Calculations with PBEsol in CP2K are used to locate the biaxial strain in the (100) plane at which TaNbAs2 (Imm2) has a volume per atom of 17.85 Å³, within 0.02 Å³. Calculations are available only at 0, +0.8, +1.6 and +2.4 %.

At 0 %, the starting point, the value is 17.40 Å³. It is known that stretching a crystal usually gives it more volume. Given a result that is too low, the search continued with +1.6 %, which gave 17.70 Å³. A straight line through the last two runs reaches the target at about +2.40 %. The nearest available setting is +2.4 %, which gives 17.84 Å³. The result is close enough to 17.85 Å³ to lie within the tolerance, so the search stops here.